Which of 13 crystals that contain barium has a longitudinal speed of sound of 7.17 km/s, within 0.10 km/s? To find out, I calculated the longitudinal speed of sound of the candidates one at a time with PBE in VASP 6.6.1. As a starting point, here are the volumes per atom of the candidates from earlier calculations.

<table>
<tr><th>candidate</th><th>volume per atom (Å³)</th></tr>
<tr><td>Ba2TaBiO6 (C2/m)</td><td>16.25</td></tr>
<tr><td>BaLi2Se2 (I4/mmm)</td><td>23.28</td></tr>
<tr><td>BaSrTiSnO6 (Pmmm)</td><td>13.43</td></tr>
<tr><td>BaMgS2 (R-3m)</td><td>25.01</td></tr>
<tr><td>Ba2TaInO6 (P4/mmm)</td><td>14.92</td></tr>
<tr><td>BaCaZr2O6 (Fm-3m)</td><td>14.66</td></tr>
<tr><td>Ba4SeS3 (Pm-3m)</td><td>34.14</td></tr>
<tr><td>BaSrCl4 (Pmmn)</td><td>31.25</td></tr>
<tr><td>BaTeCNCl (P2_1/m)</td><td>28.46</td></tr>
<tr><td>Ba2ZrHfO6 (P4/mmm)</td><td>15.02</td></tr>
<tr><td>BaCaTi4Pb2O12 (Amm2)</td><td>13.79</td></tr>
<tr><td>Ba2TiO4 (I4/mmm)</td><td>15.79</td></tr>
<tr><td>BaTiO3 (cubic perovskite)</td><td>13.01</td></tr>
</table>

For crystals that contain barium, earlier results indicate that the longitudinal speed of sound is mostly lower where the volume per atom is larger. The choice of candidates followed this. For Ba2TiO4, the first candidate, the result was 5.48 km/s. To bring the value up, the next crystal needed a smaller volume per atom. I took BaSrTiSnO6, with 13.43 Å³, and the result was 6.75 km/s. That is too low, so I took a crystal with a smaller volume per atom next: BaTiO3, with a volume per atom of 13.01 Å³. It gave 7.17 km/s. This is the crystal I was looking for, so the search ends here.